Tuning the density of ScSb (rock salt) through the share of Sb replaced by As

To find the share of Sb replaced by As at which ScSb (rock salt) has a density of 5.50 g/cm³, within 0.03 g/cm³, a series of PET-OMAD-S calculations was run in UPET. Runs can be performed at 0, 25, 50, 75 and 100 %, and at no settings in between.

A first calculation at 100 % returns 5.02 g/cm³. The opening run sat at one end of the available settings, and the value it produced was too low. The remaining candidates all lie on one side, so 75 % comes next. Its result is 5.18 g/cm³. A straight line through the last two runs reaches the target at about 25 %. The nearest available setting is 25 %, which gives 5.51 g/cm³. This meets the target of 5.50 g/cm³ within the tolerance, so the search stops after three runs.